The question was which of 8 crystals that contain zinc has an effective electron mass of 0.07 mₑ, within 0.01 mₑ. I calculated the effective electron mass one candidate at a time with PBEsol+U in VASP. For the geometries, I used structures relaxed with PBEsol.

I have listed the minimum direct gap for every candidate below, as known from earlier calculations.

```
candidate   structure  minimum direct gap (eV)
Zn7Se2S5        I-4m2                     2.15
Zn4Te2SeS        Amm2                     0.85
Zn5Te4Se          I-4                     1.40
Zn5Te3Se2         R3m                     0.85
Zn2Sn2AsP3         C2                     0.74
Mg3Zn2CdO6         Cm                     1.66
MgZnHgTe3        Imm2                     0.73
ZnCd3SeS3         R3m                     1.11
```

Among crystals that contain zinc, a larger minimum direct gap has mostly gone with a larger effective electron mass in earlier results. That steered which candidate I picked next.

The first candidate was Zn5Te4Se, and its effective electron mass came out as 0.10 mₑ. That is too high, so the next candidate needed a smaller minimum direct gap: Zn4Te2SeS, with 0.85 eV. It gave 0.13 mₑ. Contrary to the rule of thumb, Zn4Te2SeS ended up further from the target, so other things besides the minimum direct gap matter too. To bring the value down, I chose MgZnHgTe3, with a smaller minimum direct gap of 0.73 eV, and it gave 0.07 mₑ. Since this is within the tolerance, this crystal is the answer, found after three runs.